The task is to find the pressure at which the change in volume per atom of Co2NiSi6 (P-3m1) reaches -3.0 %, within 0.1 %. Calculations with PBEsol in Quantum ESPRESSO 7.5 answer this. Calculations are available only at 2, 4, 6 and 8 GPa.

The starting point is 8 GPa. There the value is -3.8 %.

A value that is too low came from the first run. That run used a setting at the end of the range. The remaining candidates all lie on one side. 4 GPa comes next. The result is -2.0 %.

A straight line through the last two runs reaches the target at about 6.2 GPa. The nearest available setting is 6 GPa. It gives -2.9 %.

The tolerance is met. The search took three runs in total.